**The biaxial strain in the (11-20) plane required for a target minimum direct gap of Si3N4 (P31c)**

Which biaxial strain in the (11-20) plane gives Si3N4 (P31c) a minimum direct gap of 5.166 eV, within 0.005 eV? Runs with GFN1-xTB in tblite settle the question. The geometries used here had been relaxed with PBE. Calculations are available only at the following settings: 0, +0.8, +1.6 and +2.4 %.

Starting at 0 %, the value comes out as 5.183 eV.

A value that is too high at an extreme setting leaves one direction open. The search moves to +1.6 %, which gives 5.132 eV.

A straight line through the last two runs reaches the target at about +0.53 %. The nearest available setting, +0.8 %, gives 5.166 eV.

The value falls inside the tolerance around the target, 5.166 eV, and the search ends.

All runs, in the order performed, are collected in the table below.

| strain (%) | minimum direct gap (eV) |
|---|---|
| 0 | 5.183 |
| 1.6 | 5.132 |
| 0.8 | 5.166 |